This entry searches 11 crystals that contain zirconium for an elastic constant C11 of 425.60 GPa within 10.00 GPa. Each candidate is calculated in turn with PET-OMat-S in UPET 0.3.1. Earlier calculations provide the formation energy for all candidates, as shown here.

| candidate | formation energy (eV/atom) |
|---|---|
| Zr2HfAl (Heusler) | −0.0900 |
| Zr2NbCN2 (I4mm) | −1.2751 |
| Zr2Hf3N5 (R-3m) | −1.8136 |
| ZrW5N6 (P-31m) | −0.4622 |
| ZrHfIn6 (I4mm) | −0.1510 |
| Zr2NCl (P-6m2) | −1.1935 |
| ZrTi2VN4 (P4/mmm) | −1.5494 |
| Zr4Se3S (Pm-3m) | −1.0724 |
| ZrMn6Al3As3 (P-6m2) | −0.3473 |
| ZrNb2Mo3N6 (P3m1) | −0.6975 |
| CaZrPd6B (P4mm) | −0.6641 |

In earlier results for crystals that contain zirconium, those whose formation energy is higher mostly have a lower elastic constant C11. The selection follows this rule, restricted to crystals that contain zirconium.

The search begins with Zr2HfAl, whose elastic constant C11 comes out at 81.58 GPa.

The next candidate, ZrTi2VN4, has a lower formation energy of −1.5494 eV/atom and gives 439.76 GPa.

Too high: the search moves to a higher formation energy, choosing Zr2NbCN2 (−1.2751 eV/atom). The result is 428.18 GPa.

This matches the target of 425.60 GPa within the tolerance, so the crystal is the one looked for.